The task is to identify, among 12 crystals that contain copper, a crystal whose elastic constant C33 equals 129.25 GPa within 10.00 GPa. Calculations are performed with PET-MAD-S 1.6 in UPET for one candidate at a time. The following table lists the formation energy of each candidate, as known from earlier calculations.

| candidate | structure | formation energy (eV/atom) |
|---|---|---|
| Be2InCuS4 | I-42m | -0.92 |
| BaGaCuF6 | P312 | -2.95 |
| CuGePF | P4/mmm | -0.58 |
| NaCuBr2 | P4/mmm | -1.03 |
| Al6Cu2Ru | P-3m1 | -0.27 |
| CuAuGe2 | P-3m1 | 0.11 |
| Cs2CuBiI6 | P4/mmm | -1.04 |
| Ba2Cu2CS | P-6m2 | -0.29 |
| CuPt2W | P4/mmm | -0.28 |
| GaCu2 | I4/mmm | -0.07 |
| Cu2HgSiSe4 | I-42m | -0.35 |
| CuSbS2 | P3m1 | -0.26 |

The choice of candidate follows a trend seen in earlier results for crystals that contain copper: where the formation energy is higher, the elastic constant C33 is mostly higher as well.

As the first candidate we take Cu2HgSiSe4. Its elastic constant C33 comes out at 78.52 GPa. This is too low, so the next candidate should have a higher formation energy. We choose CuAuGe2, whose formation energy is 0.11 eV/atom, and obtain 214.78 GPa. By a straight line through the last two results, the target lies near a formation energy of -0.18 eV/atom. CuSbS2 comes closest among the rest (-0.26 eV/atom) and gives 124.09 GPa. The crystal therefore matches the target within the tolerance and is the one the search was looking for.